At which number of layers does the electron affinity of WS2 (P6_3/mmc) reach 3.30 eV, within 0.01 eV? This was determined with PBE0@PBE calculations in GPAW. Prior to computing the properties, each structure was relaxed with rev-vdW-DF2. At 1, 2, 3 and 5 layers, and at no other setting, runs could be performed.

The first run, at 3 layers, gives 3.40 eV. To see which way to move from a value that is too high, the setting is changed to 1 layer, where the result is 3.21 eV. Somewhere between 1 layer and 3 layers the target must be reached, and a run at 2 layers gives 3.30 eV. Since this is within the tolerance, no further runs are needed, and the search is complete after three runs.